We wanted to find the thickness of a film with (111) faces at which Fe (bcc) had a net spin moment per atom of 2.57 μB, give or take 0.02 μB. For that we ran PBEsol in GPAW. Only the settings 4.9, 8.1, 11.3 and 14.6 Å are admissible for the calculations.

At 14.6 Å, the starting point, the calculation gave 2.20 μB. That first run, at the outermost setting, gave a value that was too low. Nothing lay past it, so we went the other way to 8.1 Å, and the result was 2.31 μB. Since the last step had not gone far enough, we went on past it to 4.9 Å. That gave 2.58 μB. So we had hit the target within the tolerance and stopped.